Finding a match for a given band gap in crystals of space group P2/m that contain nitrogen

There are 13 crystals of space group P2/m that contain nitrogen. We need one with a band gap of 0.80 eV within 0.10 eV. Each candidate is run separately with r2SCAN in VASP. The table lists the known mean atomic mass of each candidate.

| candidate | mean atomic mass (u) |
|---|---|
| Hf2TiNbN4 | 69.22 |
| HfTaNb2N4 | 75.16 |
| NbMo3N4 | 54.60 |
| Y6ScBN8 | 43.83 |
| Al5InN6 | 27.81 |
| Sc3AlN4 | 27.23 |
| CaZn2N2 | 39.77 |
| Sc2GaInN4 | 41.31 |
| Hf5TiN6 | 85.36 |
| YAl5N6 | 25.65 |
| Y6ScAlN8 | 44.84 |
| YGa2InN4 | 49.90 |
| AlIn5N6 | 57.09 |

For crystals of space group P2/m that contain nitrogen, earlier results show a trend: those with a higher mean atomic mass mostly have a smaller band gap. The search uses this.

Run 1 is Sc2GaInN4. The band gap comes out at 2.01 eV.

Too high. Next is a crystal with a higher mean atomic mass: AlIn5N6, at 57.09 u. It gives 0.77 eV.

This crystal fits the target 0.80 eV. The search ends here, after two runs.